Runs at different values of the strain along the line at right angles to a shortest lattice vector under uniaxial stress were performed with PBE in VASP 6.6.1 in order to bring the mean nearest-neighbour distance of BiSb5Te9 (single layer) to 3.040 Å, within 0.001 Å. Runs can be carried out at -2, -1, 0, +1 and +2 % and at no other settings.

At +1 %, a value of 3.056 Å is obtained. Because stretching a crystal usually moves its atoms apart, and the current value is too high, the search was moved to 0 %. There, 3.052 Å was obtained.

A straight line through the last two results reaches the target at about -3.0 %. The nearest available setting, -2 %, gives 3.039 Å. This is within the tolerance of the target, 3.040 Å, and the search was ended after three runs.